# Finding the thickness of a film with (11-20) faces that gives IrRu (R-3m) a chosen surface energy

Here we look for the thickness of a film with (11-20) faces at which the surface energy of IrRu (R-3m) equals 3.31 J/m², within 0.01 J/m², based on PBEsol calculations in Quantum ESPRESSO. Runs are available only at the following settings: 4, 5.4, 6.7 and 8 Å.

At 6.7 Å, the starting point, the result is 3.41 J/m². Too high so far. To find out which way to move, a second run is done at 8 Å, with a result of 3.42 J/m². That moved away from the target. The next run therefore goes to the other side, to 5.4 Å, and gives 3.40 J/m². Going the same way a bit further, the run at 4 Å gives 3.31 J/m². That is within the tolerance, so the search ends here.